### The density of TiZnO3 (R-3) as a function of the biaxial strain in the (11-20) plane

The question is at which biaxial strain in the (11-20) plane the density of TiZnO3 (R-3) reaches 5.253 g/cm³, within 0.020 g/cm³. Calculations with rigid-ion Morse in LAMMPS provide the answer. Only the settings -2.4, -1.2, 0, +1.2 and +2.4 % can be examined, as the runs are restricted to these values.

A first run at 0 % produces 5.170 g/cm³. Because stretching a crystal usually lowers its density, a result that is too low points to the side of the range where -1.2 % lies, and the run at that setting gave 5.255 g/cm³. This is close enough to the target of 5.253 g/cm³, and the search ended after two runs.